## Tuning the mean nearest-neighbour distance of HfTiO4 (C2) by biaxial strain in the (001) plane

Target: a mean nearest-neighbour distance of 1.9463 Å for HfTiO4 (C2), within 0.0020 Å. The setting varied is biaxial strain in the (001) plane, and the mean nearest-neighbour distance is calculated with PBEsol using Quantum ESPRESSO 7.5. Runs are available only at -2, -1, 0, +1 and +2 %.

The first run, at 0 %, gives 1.9340 Å. The result falls short of the target, and a single run cannot tell which way to move. At +2 %, the second run gives 1.9244 Å. On a linear estimate the target lies at about -2.6 %. Running at the nearest available setting, -2 %, yields 1.9648 Å. The target lies between the results at -2 % and 0 %, so -1 %, between the two, is next. It gives 1.9454 Å. Since this is within tolerance, the search ends after four runs. For reference, interpolation gives about -1.05 % as the setting for exactly 1.9463 Å.